At which share of Al replaced by Sc does the lattice parameter a of GaAlP2 (P-4m2) reach 3.9426 Å, within 0.0040 Å? Calculations with PBEsol in ABINIT 10.8.3 answer this. The available settings are limited to 0, 25, 50, 75 and 100 %.

At 25 %, the first calculation gives 3.8918 Å. This is too low. One run does not show which way to go, so a second run follows at 0 %. It gives 3.8621 Å. A straight line through the last two runs reaches the target near 68 %. The nearest available setting is 75 %, which gives 3.9312 Å. That moved toward the target but stopped short. A run further on, at 100 %, gives 3.9430 Å. This matches the target of 3.9426 Å within the tolerance. The search stops here. Interpolation between the runs puts exactly 3.9426 Å at about 99.2 %.